On the biaxial strain in the (001) plane required for a given volume per atom of Sc2InN3 (C2/m)

The task is to find the biaxial strain in the (001) plane at which the volume per atom of Sc2InN3 (C2/m) reaches 11.39 Å³, within 0.02 Å³. This is answered by calculations with LDA in GPAW. Calculations can be carried out only at the following settings: -0.8, 0, +0.8 and +1.6 %.

At +1.6 %, the first calculation yields 11.52 Å³. It is known that stretching a crystal usually gives it more volume. As the value so far is too high, the next setting lies on the side this indicates, and the run at 0 % gives 11.28 Å³. A straight line through the last two runs reaches the target at about +0.73 %. The nearest available setting is +0.8 %, which gives 11.40 Å³. This is within the tolerance, and the search ends here.

The runs described above are listed in the table below, in the order in which they were carried out.

```json
[
  {"strain (%)": 1.6, "volume per atom (Å³)": 11.52},
  {"strain (%)": 0, "volume per atom (Å³)": 11.28},
  {"strain (%)": 0.8, "volume per atom (Å³)": 11.40}
]
```